Tuning the mean nearest-neighbour distance of Ti2NiPtSi4 (Pm) by biaxial strain in the (010) plane

Exercise: at which biaxial strain in the (010) plane does the mean nearest-neighbour distance of Ti2NiPtSi4 (Pm) reach 2.462 Å, within 0.001 Å? Calculations with PBE in CP2K answer this. Only the settings -0.5, 0, +0.5 and +1 % can be used for runs.

The first run, at 0 %, gives 2.452 Å.

With the value too low and given that stretching a crystal usually moves its atoms apart, the search moves to +1 %. Result: 2.462 Å.

This lies within the tolerance, so the search ends after two runs.